For Ga3InSe3S (P3m1), the band gap should come to 0.90 eV, within 0.01 eV. Calculations with PBE+D3(BJ) in the unnamed code determine the strain along [0001] under uniaxial stress needed. Calculations are available only at the following settings: 0, +0.5, +1 and +1.5 %.

A first calculation at 0 % yields 0.79 eV. Starting at an extreme setting gave a value below the target. The remaining candidates therefore all lie on one side, and +1 % is tried next. The result is 0.87 eV.

The linear estimate from the last two runs is about +1.38 %. We take +1.5 %, the nearest setting available, and obtain 0.90 eV. Here the result meets the tolerance, and the search ends.

For reference, the runs are repeated below in the sequence in which they were performed.

| strain (%) | band gap (eV) |
|---|---|
| 0 | 0.79 |
| 1 | 0.87 |
| 1.5 | 0.90 |